Screening crystals of three elements for a specified maximum zone-centre phonon frequency without LO shift

It was to be found which of 14 crystals of three elements reaches a maximum zone-centre phonon frequency without LO shift of 170.71 cm⁻¹, within 40.00 cm⁻¹. For this, the candidates were calculated one at a time with PET-OMAD-S, using UPET. From earlier calculations, the following values of mean nearest-neighbour distance are available for the candidates:

| candidate | mean nearest-neighbour distance (Å) |
|---|---|
| Sc3SnC (Pm-3m) | 2.425 |
| Zn4Te3Se (P-43m) | 2.535 |
| Ge4SnPb (I-4m2) | 2.567 |
| SrAs2C (R-3m) | 2.121 |
| TiVSi2 (Cmmm) | 2.503 |
| Zr3Hf3N4 (C2/m) | 2.248 |
| TiMo3N4 (C2/m) | 2.133 |
| CdAg5Ge2 (Pmm2) | 2.851 |
| Ga2SbAs (R3m) | 2.504 |
| ZrHfN2 (I4_1/amd) | 2.238 |
| MgCd5As4 (P-42m) | 2.714 |
| Li2AlPt (F-43m) | 2.594 |
| Si2Sn3C3 (Amm2) | 1.983 |
| MgSnAs2 (I-42d) | 2.616 |

The candidates were chosen with the help of earlier results for crystals of three elements, in which a larger mean nearest-neighbour distance mostly goes together with a lower maximum zone-centre phonon frequency without LO shift.

The first candidate taken was Sc3SnC, and its maximum zone-centre phonon frequency without LO shift came out as 505.98 cm⁻¹. The result exceeded the target, and MgSnAs2, whose mean nearest-neighbour distance was 2.616 Å, was chosen for its larger mean nearest-neighbour distance. It gave 280.40 cm⁻¹. A linear estimate from the last two results places the target at a mean nearest-neighbour distance of about 2.709 Å. The nearest remaining candidate is MgCd5As4, at 2.714 Å, which gave 240.61 cm⁻¹. To bring the result down, CdAg5Ge2 was taken next, as its mean nearest-neighbour distance of 2.851 Å is larger. It gave 175.11 cm⁻¹. The tolerance is met, so this is the crystal that was being looked for.